### Searching crystals that contain palladium for a wanted mean nearest-neighbour distance

Here the search runs over crystals, not settings: 11 crystals that contain palladium, each calculated in turn with MACE-MPA-0 in MACE, until one has a mean nearest-neighbour distance of 2.7443 Å within 0.0100 Å.

Each candidate's mean atomic mass is already available:

| candidate | structure | mean atomic mass (u) |
|---|---|---|
| Ni2PdPtSi2Ge2 | Pm | 77.54 |
| FeCoNi2Pd2Pt2 | Pmmm | 104.40 |
| Ag3Pd | P-6m2 | 107.51 |
| CoNi2PdGe4 | Pm | 71.66 |
| PdRh | P4/mmm | 104.66 |
| NiPd2IrSi4 | Pm | 72.01 |
| BaPd2P2 | P4/mmm | 82.42 |
| V6PdPt | Pm-3 | 75.89 |
| Ti5Pd3Si8 | Pm | 48.95 |
| Y2PdO4 | I4/mmm | 49.75 |
| Pd7RhMo | Fmm2 | 104.87 |

For crystals that contain palladium, earlier results suggest that the mean nearest-neighbour distance is mostly larger when the mean atomic mass is higher. We let this guide the search.

We start with V6PdPt. Its mean nearest-neighbour distance comes out as 2.4694 Å.

The result is below the target, so we move to a higher mean atomic mass. The crystal PdRh, at 104.66 u, gives 2.7432 Å.

This is the crystal we were looking for.